This experiment searches 11 crystals that contain yttrium for an effective hole mass of 1.89 mₑ, with a tolerance of 0.06 mₑ. The effective hole mass of each candidate is obtained separately with r2SCAN in VASP. The band gap of each candidate is known from earlier calculations and is listed below.

<table>
<tr><th>candidate</th><th>band gap (eV)</th></tr>
<tr><td>Lu2YAlO6 (R-3)</td><td>4.58</td></tr>
<tr><td>YScGa2N4 (I-4)</td><td>2.92</td></tr>
<tr><td>Y2Sc2InN5 (C2/m)</td><td>1.16</td></tr>
<tr><td>Lu2YAlN4 (R3m)</td><td>0.60</td></tr>
<tr><td>Y3AgAs2Te2 (P-4m2)</td><td>1.30</td></tr>
<tr><td>YSc4N5 (C2/m)</td><td>0.39</td></tr>
<tr><td>YScInN3 (Cm)</td><td>1.42</td></tr>
<tr><td>Cs2Y2Hg2Se5S (Amm2)</td><td>1.91</td></tr>
<tr><td>Y3Sc2AlN6 (Cm)</td><td>0.72</td></tr>
<tr><td>Y2Sc2InN5 (R3m)</td><td>0.98</td></tr>
<tr><td>YTlS2 (R-3m)</td><td>1.78</td></tr>
</table>

Earlier results for crystals that contain yttrium show that those with a larger band gap mostly have a larger effective hole mass. This guides the choice of candidates.

The first candidate is YSc4N5, and its effective hole mass comes out at 0.36 mₑ. The result falls short of the target. The next candidate therefore has a larger band gap: YScGa2N4 (2.92 eV), which gives 1.92 mₑ. This crystal meets the target of 1.89 mₑ, which concludes the search after two runs.